Among 14 crystals of space group Pm, one with a mean nearest-neighbour distance of 2.9571 Å within 0.0300 Å is searched for. Each candidate is calculated in turn with r2SCAN using VASP. The following table gives the mean atomic mass of each candidate, known in advance.

```
candidate	mean atomic mass (u)
BaCaZrHfO6	54
ZrRu3Si2Ge2	74
Zr3TiS2O6	40
SiGe10Sn	73
ZnCdCu2O4	46
Zr2HfWSi4	82
Bi4Se4ICl3	115
TaNbMo2As8	89
MgZnGa2In2O8	42
SiGe5N8	36
Ta3Nb3C4N2	75
Sn2BiSb3Te8	131
ZrHf5N4	104
Ni3Au3Sn2	126
```

Among crystals of space group Pm, a higher mean atomic mass has mostly been found together with a larger mean nearest-neighbour distance in earlier calculations, and the search is guided accordingly.

1. Zr2HfWSi4 is calculated first, giving 2.5454 Å.
2. Too low. A higher mean atomic mass is chosen next, that of Bi4Se4ICl3 (115 u), which yields 2.8271 Å.
3. From a straight line through the two latest results, a mean atomic mass of about 130 u is expected. Of the remaining crystals, Sn2BiSb3Te8 (131 u) is nearest, giving 2.9768 Å.

This matches 2.9571 Å within the tolerance, so the search is concluded with this crystal.